The question is this. Which of 11 films that contain tin has an electron affinity of 3.86 eV, within 0.08 eV? The electron affinity is calculated for one candidate at a time, with PBE in Quantum ESPRESSO 7.5. The mean nearest-neighbour distance of each candidate is known from earlier calculations. The values are listed below.

```
candidate,crystal structure,film,mean nearest-neighbour distance (Å)
ZnSnN2(11-20),R3m,3.4 Å,1.9430
BaSn2PbO6(100),I-42m,11.7 Å,2.1665
Cu2SnS3(010),Cc,17.4 Å,2.3179
BaAg2SnS4(001),I222,4.2 Å,2.5231
Cs2SnI6(111),Fm-3m,13.9 Å,3.1779
SnO2(001),rutile,4.9 Å,1.9876
ZnSnO3(100),C2/m,6.3 Å,1.9790
CdSnP2(11-20),R3m,4.2 Å,2.4775
SnS2(110),I-42d,10.8 Å,2.3774
GeSnSe2(110),Cmc2_1,12.5 Å,2.6379
SnSiO4(100),Pmn2_1,6.0 Å,1.7787
```

For films that contain tin, earlier results indicate that the mean nearest-neighbour distance and the electron affinity tend to move in opposite directions. This informs which candidate to try. The starting candidate is CdSnP2(11-20). The value obtained is 4.18 eV. The value is too high. A larger mean nearest-neighbour distance is called for, so GeSnSe2(110) comes next (2.6379 Å). The result is 3.69 eV. A straight line through the last two results puts the target at a mean nearest-neighbour distance of about 2.5823 Å. Of the remaining candidates, BaAg2SnS4(001) comes nearest, at 2.5231 Å. It gives 3.83 eV. This crystal meets the requirement, and the search ends.